Here we search for the pressure that gives Sr2CaTi3O9 (P4/mmm) a volume per atom of 11.583 Å³, to within 0.020 Å³. The calculations are done with PBEsol, using VASP 6.6.1. The settings available to us are limited to 0, 1.5, 3, 4.5 and 6 GPa, so the search has to stay within these values.

The first run, at 0 GPa, gives 11.671 Å³.

Let us use what we know from physics. The current value is too high, and pressure lowers the volume per atom. That points us toward 3 GPa, and the calculation gives 11.491 Å³.

A straight line through the last two runs reaches the target at about 1.5 GPa. The nearest setting available is 1.5 GPa, and it gives 11.579 Å³.

This is within the tolerance, so we stop. In total the search needed three runs.